We look for a formation energy of -0.359 eV/atom, within 0.080 eV/atom, among 14 crystals of four elements. Each candidate is calculated in turn with LDA in SIESTA. For each candidate, the mean nearest-neighbour distance is already available from earlier work. The table lists them.

\begin{tabular}{lr}
\hline
candidate & mean nearest-neighbour distance (Å) \\
\hline
Ni2PdPtGe4 (Pm) & 2.3785 \\
Na2SbPN4 (I-4) & 1.8839 \\
HfPtTe2Se2 (Pm) & 2.6168 \\
Sc2GaInSe6 (P-6m2) & 2.6080 \\
AlGaSbN (R3m) & 2.1018 \\
Ni2Ru5Si2Ge2 (P3m1) & 2.4396 \\
VMoSn2O8 (Imm2) & 1.9695 \\
SnSb2Te2Se2 (R3m) & 2.9387 \\
BaSrW2O8 (I-4) & 1.9238 \\
Co2PtRuSi4 (Pm) & 2.2899 \\
Al2B2AsN3 (Cm) & 1.6264 \\
SbAsTeSe2 (P2/m) & 2.7789 \\
In5Ni3Sn3Sb (Amm2) & 2.6368 \\
ZrTaTeS3 (P3m1) & 2.5512 \\
\hline
\end{tabular}

The choice is guided by a trend seen earlier for crystals of four elements. Those with a larger mean nearest-neighbour distance mostly show a higher formation energy. For Co2PtRuSi4, the first candidate, the result is -0.664 eV/atom. Since the value lies below the target, we take Ni2Ru5Si2Ge2, whose mean nearest-neighbour distance is larger at 2.4396 Å. Its result is -0.203 eV/atom. Through the last two results a straight line suggests a mean nearest-neighbour distance near 2.3889 Å. Ni2PdPtGe4, at 2.3785 Å, is the nearest of the remaining candidates and gives -0.395 eV/atom. The result is within the tolerance. This is the crystal we were searching for.